# Locating a desired value of density among crystals that contain oxygen

The question is which of 11 crystals that contain oxygen has a density of 6.84 g/cm³, within 0.10 g/cm³. The density is calculated with BLYP in SIESTA 5.4.2, one candidate at a time.

The following table lists the candidates with their previously known mean atomic masses.

| candidate | structure | mean atomic mass (u) |
|---|---|---|
| NaLiTa2O6 | R32 | 48.8 |
| SrCaCo2O4 | P4/mmm | 38.7 |
| NaLaHf2O6 | I-42m | 61.5 |
| HfO2 | Pca2_1 | 70.2 |
| Al3BiO6 | R3 | 38.6 |
| MgZn2O3 | P3m1 | 33.8 |
| SrHfSi3O9 | P-6c2 | 35.3 |
| Ba2ZrSnO6 | Fm-3m | 58.1 |
| LiNb2AgO6 | R3 | 39.7 |
| Ta2O5 | Pbam | 63.1 |
| V3CrO6 | R3 | 30.1 |

For crystals that contain oxygen, earlier calculations indicate that the density is mostly higher where the mean atomic mass is higher. The search made use of this. The initial candidate, LiNb2AgO6, has a calculated density of 5.27 g/cm³. Too low a value calls for a higher mean atomic mass, so NaLiTa2O6, with 48.8 u, follows and gives 6.82 g/cm³. Its result meets the target of 6.84 g/cm³ within the tolerance, which identifies it as the crystal sought.